The search looks for the biaxial strain in the (0001) plane that brings the density of Ni3N (P6_322) to 8.106 g/cm³ within 0.010 g/cm³, using PBE+rVV10L calculations in VASP 6.6.1. Calculations can be run at -2, -1, 0, +1 and +2 % and at no other settings.

Starting at 0 %, the result is 8.036 g/cm³. The current value is too low. Since stretching a crystal usually lowers its density, the next run uses −2 %, which gives 8.171 g/cm³. The last two runs give a linear estimate of about −1.0 %, so the next run is at −1 %, the nearest available setting. It gives 8.104 g/cm³. That is close enough to 8.106 g/cm³, and no further runs are made.